Aim of this experiment: find the biaxial strain in the (0001) plane that brings the mean nearest-neighbour distance of MgGeO3 (R32) to 1.9345 Å (tolerance 0.0020 Å). Method: SevenNet-l3i5, as implemented in SevenNet. No settings other than -2.4, -1.2, 0, +1.2 and +2.4 % can be used for a run.

We begin with 0 %, which yields 1.9547 Å.

Known from physics: stretching a crystal usually moves its atoms apart. With the current value too high, the search moves to -2.4 % and obtains 1.9351 Å. Since this value is within the tolerance, we stop here, after two runs.